Search over strain along [0001] under uniaxial stress for a target mean nearest-neighbour distance in AlGa4InAs6 (P3m1)

At which strain along [0001] under uniaxial stress does the mean nearest-neighbour distance of AlGa4InAs6 (P3m1) come to 2.464 Å, within 0.001 Å? The question was answered with PBEsol calculations carried out in VASP. Runs are available at -1.5, -1, -0.5 and 0 % and at no other settings, which means the setting in question can only be one of these.

The initial run is made at 0 % and gives 2.469 Å.
It is known that stretching a crystal usually moves its atoms apart. With the current value too high, this pointed the search toward -0.5 %, and the run there gave 2.464 Å.
This lies within the tolerance, so the search ends here after two runs.